We look for the strain along [111] under uniaxial stress that gives MgSe (rock salt) a static permittivity of 17.1, within 0.1, using PBEsol calculations in the unnamed plane-wave code. The available runs cover -4.5, -3, -1.5 and 0 % and nothing in between.

The first run, at −3 %, gives 16.6.

The result lies below the target, and one run cannot tell whether to raise or lower the setting. A second run at 0 % probes this and gives 17.5.

Treating the change between the last two runs as linear, we expect the target near −1.3 %. The run at −1.5 %, the nearest available, gives 17.0.

This result falls inside the tolerance, and the search stops here.